Target: a density of 6.24 g/cm³, within 0.10 g/cm³. Candidates: 10 crystals that contain copper. Each is calculated in turn with SevenNet-0 in SevenNet. Known mean atomic masses of the candidates:

| candidate | mean atomic mass (u) |
|---|---|
| AlInCu (half-Heusler) | 68.45 |
| Cu2HgSnS4 (I-42m) | 71.83 |
| ZrZn2Cu3 (P-3m1) | 68.77 |
| CaCu2Sn2 (I4/mmm) | 80.92 |
| InCuAgRh (Pmmm) | 97.29 |
| TaCu3S4 (P-43m) | 62.48 |
| Cr2CuS4 (P2/m) | 42.25 |
| Al8Cu3Ir (C2) | 49.89 |
| Na3CuO3 (P4_2/mnm) | 25.79 |
| InCu2BTe4 (I-4) | 95.39 |

Earlier results cover crystals that contain copper. Within this group, the density is mostly higher when the mean atomic mass is higher. This trend guides the next choice. First, Cr2CuS4 is tried. Its density is 4.15 g/cm³. The last result is too low. A crystal with a higher mean atomic mass is next. This is AlInCu, with a mean atomic mass of 68.45 u. It gives 6.01 g/cm³. A linear estimate from the last two results gives a mean atomic mass of about 71.69 u. The closest remaining candidate is Cu2HgSnS4, with 71.83 u. Its result is 5.43 g/cm³. The rule of thumb fails for Cu2HgSnS4. Its result lies further from the target. Other factors besides the mean atomic mass matter. Since the value is too low, CaCu2Sn2 follows. Its mean atomic mass of 80.92 u is higher. The calculation gives 6.19 g/cm³. The condition is fulfilled by this crystal. No further candidates are examined.